## Searching crystals that contain scandium for a wanted density

Goal: a density of 5.188 g/cm³, within 0.090 g/cm³. Candidates: 17 crystals that contain scandium. Method: SevenNet-0 in SevenNet 0.13.0, one candidate per run. Each candidate has a known mean atomic mass, as follows:

| candidate | structure | mean atomic mass (u) |
|---|---|---|
| ScAlO3 | Imma | 23.99 |
| ScNi2Si2 | I4/mmm | 43.70 |
| La2LuScO6 | P3m1 | 59.37 |
| LuYSc2O6 | P4/mmm | 44.98 |
| YMgScO4 | Aem2 | 31.74 |
| Sc2AlInN4 | P4/mmm | 35.97 |
| Sc3GaInN5 | Cm | 38.94 |
| Sc2AlN3 | I4/mmm | 26.49 |
| ScGa3N4 | Pm-3m | 38.77 |
| ScAlN2 | Fd-3m | 24.99 |
| CuScO2 | P-6m2 | 35.12 |
| Y3ScZrHfO10 | Cm | 46.34 |
| Sc3InN4 | C2/m | 38.21 |
| La3ScO6 | R3 | 55.77 |
| ScAlCu2O4 | P312 | 32.88 |
| YSc2AlO6 | P-6m2 | 30.18 |
| YSc4N5 | Immm | 33.88 |

We use a trend from earlier results. In crystals that contain scandium, the density is mostly higher when the mean atomic mass is higher.

The search begins with CuScO2, which gives 4.580 g/cm³. Since the result is too low, we choose a crystal with a higher mean atomic mass. This is ScNi2Si2, at 43.70 u. Its result is 5.208 g/cm³. The result is within the tolerance of the target. We have found the crystal.